Searching films with (11-20) faces for a wanted surface energy

Among 11 films with (11-20) faces, we want one whose surface energy comes to 0.82 J/m², within 0.08 J/m². The calculations use PBE in the unnamed code, one candidate at a time.

Before we start, it helps to look at the mean nearest-neighbour distance of each candidate. These values come from earlier calculations:

| candidate | crystal structure | film | mean nearest-neighbour distance (Å) |
|---|---|---|---|
| AlBAs2(11-20) | R3m | 9.3 Å | 2.163 |
| In4AuPt(11-20) | R-3m | 4.6 Å | 2.787 |
| Al2AsP(11-20) | R3m | 9.9 Å | 2.393 |
| AlIn4Sb3As2(11-20) | R3m | 4.5 Å | 2.662 |
| TaMoCN(11-20) | P3m1 | 7.3 Å | 2.093 |
| Zr2Hf2N3(11-20) | R3m | 6.4 Å | 2.121 |
| CdHg2Te2Se(11-20) | P3m1 | 6.9 Å | 2.741 |
| La2AlFeO6(11-20) | R-3 | 8.3 Å | 1.992 |
| Si5C3(11-20) | R3m | 6.4 Å | 1.837 |
| SnC(11-20) | P3m1 | 7.2 Å | 1.906 |
| TiNbInC(11-20) | P-6m2 | 7.9 Å | 2.313 |

For films with (11-20) faces, a larger mean nearest-neighbour distance mostly goes with a lower surface energy, as earlier results show. That helps us decide which candidate to try.

Our first candidate, In4AuPt(11-20), gives 0.62 J/m².

The value is below the target. We move to a smaller mean nearest-neighbour distance and pick CdHg2Te2Se(11-20), with 2.741 Å, which gives 0.15 J/m².

Here the rule of thumb fails, since CdHg2Te2Se(11-20) gives a value further from the target. The mean nearest-neighbour distance is not all that matters, so we keep searching. To bring the value up, we go to a crystal with a smaller mean nearest-neighbour distance: Al2AsP(11-20), at 2.393 Å. This gives 0.78 J/m².

That is the crystal we wanted. The search ends here.